Finding the pressure that brings AlInSbP (Pmm2) to a chosen density

To find where the density of AlInSbP (Pmm2) comes to 4.572 g/cm³, within 0.007 g/cm³, we vary the pressure and calculate each setting with PBEsol in VASP. Only the settings 0, 0.5, 1 and 2 GPa are available for calculation.

A first calculation at 2 GPa yields 4.676 g/cm³. The current value is too high. It is known that pressure raises the density, so the search shifts to 0.5 GPa and finds 4.569 g/cm³. The value falls inside the tolerance around the target, which ends the search after two runs.